Using VASP with PBE, we calculate the bulk modulus of 11 crystals that contain gold one at a time, until one reaches 112.24 GPa within 4.00 GPa. Known values of the formation energy, taken from earlier calculations, are given for all candidates in the table.

```
candidate,formation energy (eV/atom)
ScGaAu2O4 (P-3m1),-1.67
Fe2CoAu (Pmmm),0.08
LaAu3 (P4/mmm),-0.51
AuPt3 (Cu3Au type),0.06
CuAuSn2 (Pnnm),-0.11
La2ZnAu (P4/mmm),-0.56
AuBi2 (fluorite),-0.06
NiAu (P4/mmm),0.09
ZnAlAu (half-Heusler),-0.29
CsAu3Se2 (P-3m1),-0.50
AgAu (WC type),-0.04
```

Among crystals that contain gold, a higher formation energy has mostly gone with a higher bulk modulus in earlier results, and the search uses this as a guide. We start with AuPt3, which gives 218.82 GPa. The value lies above the target. Next is La2ZnAu, whose formation energy of -0.56 eV/atom is lower, and it gives 54.35 GPa. A linear estimate based on the last two results gives a formation energy of about -0.34 eV/atom. Of the remaining crystals, ZnAlAu is closest at -0.29 eV/atom, and its result is 91.75 GPa. The linear estimate from the last two results is a formation energy of about -0.14 eV/atom. CuAuSn2, with -0.11 eV/atom, is nearest among those left and gives 75.15 GPa. Against expectation, CuAuSn2 took the value away from the target. Clearly more than formation energy matters here, and the search goes on. With the result too low, we turn to AgAu, which has a higher formation energy (-0.04 eV/atom). Result: 112.49 GPa. This crystal is the one sought, so the search ends after five runs.